Finding the pressure that gives WP2 (C2/m) a chosen lattice parameter c

Our goal is a lattice parameter c of 7.455 Å for WP2 (C2/m), within 0.003 Å, and the setting we can change is the pressure. We find it by running PBE calculations in CP2K. It helps to know from the start that runs are possible only at 0, 1.5, 3, 4.5 and 6 GPa and at no setting in between.

The search starts at 0 GPa, where the result is 7.485 Å. Let us use what we know from physics. The current value is too high, and pressure usually shortens the lattice parameters. That points us toward 1.5 GPa, and the calculation gives 7.470 Å.

A straight line through the last two runs reaches the target at about 3.0 GPa. The nearest setting available is 3 GPa, and it gives 7.456 Å. This is within the tolerance, so we stop. In total the search needed three runs.